At which strain along [001] under uniaxial stress does the band gap of MgZn2O3 (I4/mmm) reach 1.628 eV, within 0.004 eV? We answer this with PBEsol calculations in Quantum ESPRESSO 7.5. Runs can be performed at -2.25, -1.5, -0.75 and 0 %, but not at any intermediate setting.

We start at 0 %, which gives 1.557 eV.

A value that is too low at an end setting leaves only one direction open. Moving that way, we try -0.75 % next and find 1.609 eV.

The last step went the right way but not far enough, so we go on to -1.5 %, which gives 1.629 eV.

That result meets the target of 1.628 eV within the tolerance, and we stop after three runs.

Between the calculated points, a value of exactly 1.628 eV corresponds to about -1.462 %.